Density of Ga3InO6 (Cm) and the biaxial strain in the (010) plane required for a given value

This entry determines, by calculations with PBEsol in VASP, the biaxial strain in the (010) plane that brings the density of Ga3InO6 (Cm) to 6.176 g/cm³ within 0.010 g/cm³. The settings open to calculation are restricted to -1, 0, +1 and +2 %.

The first calculation, at 0 %, yields 6.088 g/cm³. It is known that stretching a crystal usually lowers its density. With the current value too low, the appropriate next setting is therefore −1 %, giving 6.171 g/cm³. That result lies within the tolerance, and the search is complete.